The aim here is to find the biaxial strain in the (010) plane at which Nb2O5 (Pbam) has a minimum direct gap of 4.37 eV, give or take 0.01 eV, using calculations with HSE06@PBE in GPAW 26.7.0. The structures used here come from an earlier relaxation with PBE, a different method from the one used for the values. Any answer has to come from a short list, since runs are available at -0.75, 0, +0.75 and +1.5 % and nowhere in between.

A first calculation at 0 % comes out at 4.40 eV. This is above the target, but one run alone cannot say in which direction to move. A second run at +1.5 % gives 4.33 eV. A linear estimate from the last two runs points to roughly +0.64 %, so the next run is at +0.75 %, the nearest available, giving 4.37 eV. That is within the tolerance, so the search stops here.